**Setting the minimum direct gap of InAlN2 (R-3m) by varying the biaxial strain in the (0001) plane**

Our question concerns InAlN2 (R-3m): which biaxial strain in the (0001) plane yields a minimum direct gap of 3.30 eV within 0.02 eV? We proceed by running LAK calculations in VASP. We take the structures as relaxed with PBEsol, a separate method from the one behind the tabulated values. Calculations are available only at -1, 0, +1 and +2 %, so the answer has to be one of these settings.

A first calculation at 0 % yields 3.23 eV. The result lies below the target, and the direction is not yet known, so we add a run at -1 %. It gives 3.30 eV. Since this is within the tolerance of the target value, the search is complete after two runs.